The aim is to find the strain along [11-20] under uniaxial stress at which the Drude plasma energy of TaB2 (P6/mmm) reaches 9.303 eV, to within 0.002 eV. Calculations with PBEsol in the unnamed plane-wave code are used for this. The choice of setting is confined to -3.6, -2.4, -1.2 and 0 %.

Starting at -2.4 % gives 9.297 eV.

The result falls short of the target. To find the direction, a second run is made at -1.2 %, which gives 9.236 eV.

That moved away from the target. Going the other way, to -3.6 %, gives 9.302 eV.

That is close enough to 9.303 eV, and the search finishes here.